At which strain along [0001] under uniaxial stress does the volume per atom of Si5Ge (P-3m1) come to 21.041 Å³, within 0.010 Å³? We answer this with calculations using CHGNet 0.3.0 in the chgnet package. We restrict the calculations to the settings -2, -1, 0, +1 and +2 %, since the setup admits no others.

At 0 %, the first calculation yields 20.913 Å³. The current value is too low. Since stretching a crystal usually gives it more volume, the search moves to +2 %, which gives 21.128 Å³. A straight line through the two latest runs points to about +1.2 %. The closest available setting, +1 %, returns 21.037 Å³. This lies within the tolerance, and the search ends after three runs.